**Biaxial strain in its plane required for a given ionisation energy in ZnCl2 (single layer)**

Calculations with PBEsol in ABINIT 10.8.3 locate the biaxial strain in its plane that brings the ionisation energy of ZnCl2 (single layer) to 7.851 eV, within 0.007 eV. Results are available solely for -0.75, 0, +0.75 and +1.5 %.

Run one, at 0 %, gives 7.754 eV.

To learn which way raises the value, which is too low, a second run at -0.75 % follows, with 7.700 eV.

A straight line through the last two runs reaches the target at about +1.35 %, and the nearest available setting, +1.5 %, gives 7.847 eV.

The result matches the target of 7.851 eV within the tolerance, so the search ends after three runs.